For CdCu2SnO4 (I4mm), which pressure gives a mean nearest-neighbour distance of 2.0598 Å, to within 0.0010 Å? Calculations with optB88-vdW, run in SIESTA 5.4.2, will tell us. Calculations can only be run at the following settings: 0, 5, 10 and 15 GPa.

We start at 5 GPa, which gives 2.0769 Å. The value so far is too high. Since pressure usually brings the atoms closer together, the next setting should be 10 GPa, which gives 2.0674 Å.

A linear estimate from the last two runs puts the target at about 14.0 GPa. The nearest setting we can use is 15 GPa, giving 2.0604 Å. As this falls within the tolerance, we stop the search, having made three runs in total.

The runs discussed so far are summarised below, in the order in which they were performed.

```json
[
  {"pressure (GPa)": 5, "mean nearest-neighbour distance (Å)": 2.0769},
  {"pressure (GPa)": 10, "mean nearest-neighbour distance (Å)": 2.0674},
  {"pressure (GPa)": 15, "mean nearest-neighbour distance (Å)": 2.0604}
]
```